Matching a set minimum direct gap within crystals that contain phosphorus

The task is to find, among 8 crystals that contain phosphorus, the one with a minimum direct gap of 3.39 eV within 0.10 eV. Calculations with G0W0@PBEsol in VASP treat the candidates one by one. A separate method, r2SCAN, supplies the relaxed crystal structures used here.

The following table lists the mean atomic mass of each candidate, which is already known.

| candidate | mean atomic mass (u) |
|---|---|
| AlGa2In3P6 (Pm) | 58 |
| AlInP2 (P3m1) | 51 |
| Li3P (P6_3/mmc) | 13 |
| BPO4 (I-4) | 18 |
| Li3PS4 (I-42m) | 23 |
| AlP (wurtzite) | 29 |
| In4AsP3 (Pm) | 78 |
| GaInP2 (P-4m2) | 62 |

For crystals that contain phosphorus, earlier results link a higher mean atomic mass to a smaller minimum direct gap in most cases. The choice of the next candidate follows this trend.

The first result, for Li3PS4, is 4.66 eV. Since the value lies above the target, the search picks AlP, whose mean atomic mass of 29 u is higher. It gives 3.33 eV. The crystal therefore fits the target, which ends the search.